The aim is to find, among 10 crystals that contain tungsten, a crystal with a formation energy of -2.2044 eV/atom within 0.1000 eV/atom. Candidates are calculated one after another with PBEsol in SIESTA. The mean nearest-neighbour distance of each candidate is known from earlier calculations and is listed below.

| candidate | mean nearest-neighbour distance (Å) |
|---|---|
| VWO4 (P2/c) | 1.935 |
| GaPt2W (Heusler) | 2.713 |
| WSe3 (P4/nmm) | 2.355 |
| WMoO6 (P6/mmm) | 1.903 |
| W2Mo (P-3m1) | 2.726 |
| WMoO6 (P4/n) | 1.823 |
| TiVW2O8 (Cmm2) | 1.926 |
| CaWO3 (cubic perovskite) | 2.133 |
| TiWN2 (P-3m1) | 2.141 |
| WMoN2 (P-6m2) | 2.166 |

Earlier results for crystals that contain tungsten show that those with a larger mean nearest-neighbour distance mostly have a higher formation energy. This guides the choice of candidates.

For TiVW2O8, the first candidate, the calculated formation energy is -2.4637 eV/atom.

This is too low, so a crystal with a larger mean nearest-neighbour distance is tried next: VWO4, whose mean nearest-neighbour distance is 1.935 Å. It gives -2.2695 eV/atom.

This crystal meets the target within the tolerance, which ends the search after two runs.